We look for the pressure at which the band gap of LiTi2AlO6 (Pmm2) reaches 2.517 eV, within 0.200 eV, using r2SCAN in VASP. The structures had been relaxed beforehand with PBE. Only the settings 0, 3, 6 and 9 GPa are available for runs.

At 3 GPa, the first result is 3.040 eV. The value is above the target. With only one point, the direction is unclear, so we try 0 GPa and get 3.357 eV.

A straight line through the last two runs reaches the target at about 7.9 GPa. The nearest available setting is 9 GPa, which gives 1.830 eV. Next, a linear estimate: about 5.0 GPa. The nearest available setting is 6 GPa, and it gives 1.985 eV. The search ends without a match. Between the neighbouring settings 3 GPa and 6 GPa the results bracket 2.517 eV, but both miss the tolerance. 3 GPa comes closest at 3.040 eV. Interpolating linearly, the target would be reached at about 4.5 GPa.